# Screening crystals of space group I4_1/amd that contain selenium for a target formation energy

Target: a formation energy of -0.26 eV/atom, within 0.02 eV/atom, among 8 crystals of space group I4_1/amd that contain selenium. Candidates are computed in turn with MACE-MPA-0 in MACE. Earlier calculations give the volume per atom of each candidate:

```
candidate  volume per atom (Å³)
GaCuSe2                  18.870
ZrSe2                    27.594
TiSe2                    23.167
ScAgSe2                  22.783
LiSbSe2                  23.296
LiInSe2                  22.525
NbSe2                    22.247
HfSiSe4                  25.777
```

Earlier results for crystals of space group I4_1/amd that contain selenium show that a larger volume per atom mostly goes with a lower formation energy, which guides the choice.

First up is TiSe2, at -0.94 eV/atom. Since the result falls short of the target, the next candidate is chosen with a smaller volume per atom. This is GaCuSe2, with a volume per atom of 18.870 Å³, and its calculation yields -0.26 eV/atom. This crystal fits the target, so the search stops here.